AlN (wurtzite): lattice parameter a controlled by share of N replaced by O

To locate the share of N replaced by O that brings the lattice parameter a of AlN (wurtzite) to 3.146 Å (tolerance 0.001 Å), we carried out a series of MACE-MPA-0 calculations with MACE 0.3.16. Calculations are available only at the following settings: 0, 5.56, 12.5 and 25 %.

The first setting, 5.56 %, gives a value of 3.137 Å. As the result lies below the target and a single run does not indicate which way to proceed, we tried 0 %, which gives 3.132 Å. A straight line through the last two runs reaches the target at about 15.6 %. The nearest available setting, 12.5 %, gives 3.146 Å. The tolerance is thus satisfied, and the search terminates after three runs.